### Selecting a crystal from crystals that contain bromine by its density

To find the crystal among 12 crystals that contain bromine whose density is 3.0 g/cm³, within 0.3 g/cm³, the candidates were calculated one by one with VASP 6.6.1 at the PBE level.

Each candidate is listed below together with its mean atomic mass, which was known in advance.

<table>
<tr><th>candidate</th><th>structure</th><th>mean atomic mass (u)</th></tr>
<tr><td>Sc3B2Br3</td><td>P-6m2</td><td>49.5</td></tr>
<tr><td>Si5Br2</td><td>P4/mmm</td><td>42.9</td></tr>
<tr><td>Be2Br</td><td>Pnnm</td><td>32.6</td></tr>
<tr><td>TaBr5</td><td>P6/mmm</td><td>96.7</td></tr>
<tr><td>CsBr</td><td>zinc blende</td><td>106.4</td></tr>
<tr><td>Hf4Br</td><td>P4/mmm</td><td>158.8</td></tr>
<tr><td>CrBr</td><td>rock salt</td><td>66.0</td></tr>
<tr><td>Ta3Br</td><td>P4/mmm</td><td>155.7</td></tr>
<tr><td>KBr</td><td>Immm</td><td>59.5</td></tr>
<tr><td>BaBr</td><td>P4/mmm</td><td>108.6</td></tr>
<tr><td>KBeBr</td><td>P4/nmm</td><td>42.7</td></tr>
<tr><td>Hf2Br</td><td>P6/mmm</td><td>145.6</td></tr>
</table>

For crystals that contain bromine, earlier results indicate that a higher mean atomic mass usually goes together with a higher density. This helped in deciding which candidate to try.

The first candidate is CrBr, whose density comes out as 4.5 g/cm³. As this is too high, a crystal with a lower mean atomic mass was needed, so Si5Br2 (mean atomic mass of 42.9 u) came next and gave 3.2 g/cm³. This meets the target of 3.0 g/cm³ within the tolerance, so the search ends with this crystal after two runs.